### Adjusting the biaxial strain in the (001) plane until InAlSb2 (P-4m2) has the wanted basal-plane lattice thermal conductivity at 300 K

The question is at which biaxial strain in the (001) plane the basal-plane lattice thermal conductivity at 300 K of InAlSb2 (P-4m2) reaches 13.48 W/(m K), within 0.10 W/(m K). I answer it with PET-OMAD-S calculations in UPET 0.3.1. Keep in mind that the setup allows -2.25, -1.5, -0.75 and 0 % and nothing else.

I start at -2.25 % and get 11.41 W/(m K).

A value below the target came from the very first run, which used an extreme setting. Only the settings on the opposite side are left, and -0.75 % is tried next, giving 13.44 W/(m K). It falls within the tolerance, which ends the search after two runs.